## Biaxial strain in the (001) plane and the density of states near the Fermi level of MnCrTe2 (Pnnm)

LDA calculations in VASP locate the biaxial strain in the (001) plane that gives MnCrTe2 (Pnnm) a density of states near the Fermi level of 0.853 states/eV per atom, within 0.005 states/eV per atom. We can run calculations only at -0.75, 0, +0.75 and +1.5 %.

Starting at 0 %, the result is 0.869 states/eV per atom. That lies above the target. One run cannot show which way to move, so the next run goes to -0.75 % and gives 0.900 states/eV per atom. The last step goes the wrong way, so the next run moves to the other side, +0.75 %. It gives 0.842 states/eV per atom. This search ends without a qualifying setting. The neighbouring settings 0 % and +0.75 % bracket the target of 0.853 states/eV per atom, and neither falls within the tolerance. The closest result belongs to +0.75 %, at 0.842 states/eV per atom. Linear interpolation between the two results gives about +0.44 % for the target.